## Search among crystals of space group P3 for a given maximum zone-centre phonon frequency without LO shift

Target: maximum zone-centre phonon frequency without LO shift of 1180.97 cm⁻¹, within 20.00 cm⁻¹, among 10 crystals of space group P3. Method SevenNet-0, program SevenNet, one candidate per run. From earlier calculations, the mean nearest-neighbour distance is available for every candidate. These values are tabulated below.

\begin{tabular}{lr}
\hline
candidate & mean nearest-neighbour distance (Å) \\
\hline
SiGe2SnO8 & 1.7121 \\
Si3SnO8 & 1.6484 \\
Na2PBrO8 & 1.6983 \\
HfSiGe2O8 & 1.7113 \\
Ta3NbCr2C6 & 2.0497 \\
Na2PIO8 & 1.7640 \\
HfSi2SnO8 & 1.7538 \\
TiSi2SnO8 & 1.7129 \\
Ta2NbN3 & 2.1042 \\
TiTa3Cr2C6 & 2.0352 \\
\hline
\end{tabular}

Among crystals of space group P3, earlier results indicate that a larger mean nearest-neighbour distance mostly goes with a lower maximum zone-centre phonon frequency without LO shift. The choice of candidates was guided by this.

For Ta2NbN3, taken first, the maximum zone-centre phonon frequency without LO shift is found to be 614.76 cm⁻¹. Too low. Next is Si3SnO8, whose mean nearest-neighbour distance is smaller (1.6484 Å). Result: 1177.15 cm⁻¹. This crystal is the one sought, and the search ends here.